## Screening crystals that contain niobium for a wanted mean nearest-neighbour distance

Among 11 crystals that contain niobium, the goal is a mean nearest-neighbour distance of 2.707 Å, within 0.020 Å. Candidates are calculated individually with PET-OMAD-S using UPET 0.3.1. As a guide, the mean atomic mass of all candidates is listed here.

\begin{tabular}{lr}
\hline
candidate & mean atomic mass (u) \\
\hline
NbSiAs (P4/nmm) & 65.30 \\
Zr2Ti3Nb (P-6m2) & 69.83 \\
TaNbIn2Fe4 (R-3m) & 90.86 \\
Nb2Cd3P4 (P-43m) & 71.88 \\
TaNbCu6S8 (P-42m) & 56.98 \\
TiNb5N6 (Cmmm) & 49.70 \\
TiNbMo2 (P2/m) & 83.17 \\
Nb5VAs2 (P-4m2) & 83.16 \\
Nb2Pb2O7 (Fd-3m) & 64.75 \\
Li2NbSbO6 (R3) & 32.45 \\
TaNbN (P3m1) & 95.95 \\
\hline
\end{tabular}

For crystals that contain niobium, earlier results show that those with a higher mean atomic mass mostly have a larger mean nearest-neighbour distance. That helps decide which candidate to try next. The first candidate, Nb2Cd3P4, gives 2.481 Å. The value is below the target. A crystal with a higher mean atomic mass is needed, so I took TiNbMo2 (mean atomic mass of 83.17 u), and it gives 2.706 Å. This crystal matches the target within tolerance, which ends the search.